### Crystals that contain lanthanum: screening by density of states near the Fermi level

The aim is to find, among 13 crystals that contain lanthanum, one with a density of states near the Fermi level of 0.58 states/eV per atom (tolerance 0.05 states/eV per atom). Candidates are calculated one by one using LDA in CP2K 2026.2. Structures were taken as relaxed with r2SCAN prior to the calculations reported here. Each candidate's mean atomic mass, known in advance, is as follows.

| candidate | structure | mean atomic mass (u) |
|---|---|---|
| LaNiSi2 | Cmcm | 63.44 |
| KLaAs | Imm2 | 84.31 |
| La2In | P6_3/mmc | 130.88 |
| RbLaV2O6 | Fm-3m | 42.23 |
| LaCoO3 | R-3c | 49.17 |
| LaC2 | I4/mmm | 54.31 |
| LaCo5 | P6/mmm | 72.26 |
| La2Hg | P6_3/mmc | 159.47 |
| La2InNi2 | P4/mbm | 102.01 |
| RbLaAs | Imm2 | 99.77 |
| LaCu5 | P6/mmm | 76.11 |
| La2Tl | P6_3/mmc | 160.73 |
| LaNi5 | P6/mmm | 72.06 |

Among crystals that contain lanthanum, a higher mean atomic mass has mostly gone with a higher density of states near the Fermi level in earlier results. The search used this as a guide. The first candidate is LaCo5, with a density of states near the Fermi level of 1.65 states/eV per atom. As the result exceeds the target, the next candidate has a lower mean atomic mass. RbLaV2O6 (42.23 u) yields 0.33 states/eV per atom. On a linear estimate the target corresponds to a mean atomic mass of about 47.92 u. Among those left, LaCoO3 lies closest with 49.17 u. Its result is 0.61 states/eV per atom. This crystal is therefore the one sought, and the search ends here.